Which strain along [100] under uniaxial stress brings Al3GaO6 (Cm) to the target minimum direct gap?

At which strain along [100] under uniaxial stress does the minimum direct gap of Al3GaO6 (Cm) come to 3.75 eV, within 0.01 eV? We answer this with WC calculations in SIESTA. Before these calculations, all structures were relaxed with PBE. Calculations are only available at the following settings: -1, 0, +1 and +2 %.

The first run, at 0 %, gives 3.71 eV. Too low so far. Since one run gives no direction, we add a run at +2 % and get 3.60 eV. A straight line through the last two runs reaches the target at about -0.7 %. The nearest available setting is -1 %, which gives 3.76 eV. That is within the tolerance, so the search stops here.